**Finding the strain along [0001] under uniaxial stress at which LiBS2 (P3m1) reaches a wanted mean nearest-neighbour distance**

I search for the strain along [0001] under uniaxial stress at which the mean nearest-neighbour distance of LiBS2 (P3m1) comes to 1.949 Å, accepting a deviation of 0.001 Å. Each run is an LDA calculation in VASP 6.6.1. Runs are only possible at -2, -1, 0, +1 and +2 %.

I start at 0 %, which gives 1.946 Å. So far the value is too low. From physics, stretching a crystal usually moves its atoms apart. I therefore continue with +1 %, and the result is 1.949 Å. This is within the tolerance, so the search ends here after two runs.